### ZnTe (zinc blende): adjusting strain along [111] under uniaxial stress to reach a set band gap

Goal: a band gap of 1.270 eV (within 0.009 eV) for ZnTe (zinc blende), reached by changing the strain along [111] under uniaxial stress. Calculations were done with PBEsol in Quantum ESPRESSO 7.5. Calculations could be set up at 0, +1, +2 and +3 % and at no other settings.

The first run, at +3 %, gave 1.079 eV. After the first run at the end of the range gave too low a value, the only settings left were on one side of it. We ran +1 % next. The result was 1.209 eV. Following a straight line through the last two points, the target should be reached near +0.1 %. We used 0 %, the nearest available setting, and obtained 1.267 eV. It lay within the tolerance, and the search stopped there.